For MoS2 (R3m), we searched for the share of S replaced by Se at which the lattice parameter c equals 17.9683 Å to within 0.0500 Å, using PBE+D3(BJ) as implemented in VASP. Runs could be performed only at 0, 25, 50, 87.5 and 100 %.

A first run at 100 % gives 18.9822 Å. Because the first run was made at an extreme setting and its value came out too high, the search can move in one direction only. With 87.5 %, the result is 18.9028 Å. This moved toward the target but fell short of it. Going further, to 25 %, gives 18.3540 Å. Moving in the same direction, but further, to 0 %, gives 17.9566 Å. The result falls within the tolerance, which completes the search after four runs.